Calculations with LDA in PySCF are used to find, among 11 crystals of three elements, one whose effective electron mass equals 0.128 mₑ within 0.020 mₑ. One candidate is calculated at a time. Prior to these calculations, all structures had been relaxed using rev-vdW-DF2. The band gap of each candidate is known from earlier calculations and is listed below.

| candidate | structure | band gap (eV) |
|---|---|---|
| Sc2Ge2Te5 | P-3m1 | 0.435 |
| W3TeS5 | Cm | 0.792 |
| PbSnS2 | Pmn2_1 | 0.875 |
| Sn4SeS3 | Pm | 0.612 |
| Ge3SnSe4 | Pm | 0.503 |
| CdSnCl4 | C2/m | 2.704 |
| CdPbCl4 | P2/m | 3.071 |
| PbSnS2 | P2_1/m | 0.783 |
| GeBi2Te4 | R3m | 0.305 |
| BaSnCl4 | R-3m | 3.482 |
| GeSnSe2 | P2_1/m | 0.438 |

For crystals of three elements, earlier results indicate that band gap and effective electron mass mostly rise together. Candidates with a larger band gap are therefore expected to have a larger effective electron mass.

1. For PbSnS2 (P2_1/m), the first crystal calculated, the effective electron mass is 0.239 mₑ.
2. The value is above the target. Next comes a crystal with a smaller band gap: Sc2Ge2Te5, at 0.435 eV. Its result is 0.441 mₑ.
3. Against the guiding tendency, the value for Sc2Ge2Te5 is further from the target. The search continues, taking this into account, since the band gap is not decisive on its own. As the result exceeds the target, the next candidate should have a smaller band gap. GeBi2Te4, with 0.305 eV, yields 0.115 mₑ.

The result is close enough to 0.128 mₑ, so this is the crystal that was looked for. The search took three runs.